For AlInP2 (P3m1), we want a density of 3.533 g/cm³ (within 0.008 g/cm³) and ask which biaxial strain in the (0001) plane gives it. Calculations with GFN1-xTB in tblite were used to find out. Only the settings -1.6, -0.8, 0, +0.8 and +1.6 % were possible for the runs.

At -0.8 %, the result is 3.592 g/cm³. Our current value is too high. From physics we expect that stretching a crystal usually lowers its density. Following that, we chose +0.8 %, and it gave 3.511 g/cm³. From a straight line through the last two runs we expect the target at about +0.37 %. The nearest setting is 0 %, giving 3.552 g/cm³. In the end no setting worked. The settings 0 % and +0.8 % are neighbours, and 3.533 g/cm³ falls between their results, yet both miss the tolerance. The nearest is 0 %, giving 3.552 g/cm³, and a linear interpolation puts the target at roughly +0.37 %.